At which biaxial strain in the (0001) plane does the strain normal to the plane of In2Ni3PBr (R3m) reach -0.891 %, within 0.200 %? Calculations with PET-OMat-S in UPET answer this. Settings other than -2, -1, +1 and +2 % are not available.

At -2 %, the first result is 1.636 %. With the value too high and given that a crystal that is stretched in a plane usually gets thinner across it, the next run uses -1 %. It gives 0.771 %.

A linear estimate from the last two runs puts the target near +0.9 %. The closest setting available is +1 %, which gives -0.752 %. The result is within the tolerance, so the search stops here, after three runs.

The runs are given below in the sequence in which they were performed.

| strain (%) | normal strain (%) |
|---|---|
| -2 | 1.636 |
| -1 | 0.771 |
| 1 | -0.752 |